This part of the data set asks at which strain along [001] under uniaxial stress the mean nearest-neighbour distance of ZrHf3O8 (Amm2) reaches 2.0636 Å, within 0.0008 Å. The answer comes from calculations with r2SCAN in VASP 6.6.1. The settings covered by the runs are -2, -1, 0, +1 and +2 %. No other settings can be checked with this data.

The first run, at 0 %, gives 2.0556 Å. This is too low. With one run it is not yet clear which way to go, so a second run is made at +1 %. It gives 2.0520 Å. A linear estimate from the last two runs gives about -2.2 %. The next run is therefore at -2 %, the nearest available setting, and the result is 2.0640 Å. This is within the tolerance, and the search ends after three runs.

The table below lists all of the runs described above, in the order in which they were made.

```
strain (%)  mean nearest-neighbour distance (Å)
0                                        2.0556
1                                        2.0520
-2                                       2.0640
```